Here is how I looked for the thickness of a film with (110) faces that brings the band gap of ZnO (zinc blende) to 1.203 eV, within 0.020 eV. All runs used PBEsol in GPAW. The setup allows runs at 4.8, 6.5, 8.1 and 9.7 Å, but not at any other setting.

I started at 9.7 Å, which gave 1.125 eV.

After the first result came back too low at an end of the range, the search could only go one way. 8.1 Å was next in line and returned 1.214 eV. This lands close enough to the target of 1.203 eV, and the search ended after two runs.